For ZrBrN (Pmmn), we look for the biaxial strain in the (001) plane at which the band gap equals 2.24 eV to within 0.02 eV. Each run uses LAK in VASP. The crystal structures had been relaxed with r2SCAN+D3(BJ) before these calculations. Calculations can be done at -1.6, -0.8, 0, +0.8 and +1.6 % only, which sets the resolution of the answer.

Starting from +0.8 %, the calculation returns 2.32 eV. Too high, but a single run does not tell us the direction. At 0 % the result is 2.40 eV. A straight line through the last two runs reaches the target at about +1.60 %. The nearest available setting is +1.6 %, which gives 2.25 eV. The result is close enough to 2.24 eV, and no further runs are needed.